## Pressure as a control on the density of Si4C (C2/m)

We want the density of Si4C (C2/m) at 2.71 g/cm³, within 0.01 g/cm³. Calculations with PET-OMAD-S in UPET tell us which pressure achieves this. The answer has to come from a fixed set of settings, because runs are possible only at 0, 3, 6 and 9 GPa.

The first run, at 0 GPa, gives 2.57 g/cm³.

The last value is too low, and pressure raises the density. So we step to 6 GPa, where the calculation returns 2.71 g/cm³.

This is within the tolerance, so the search stops here.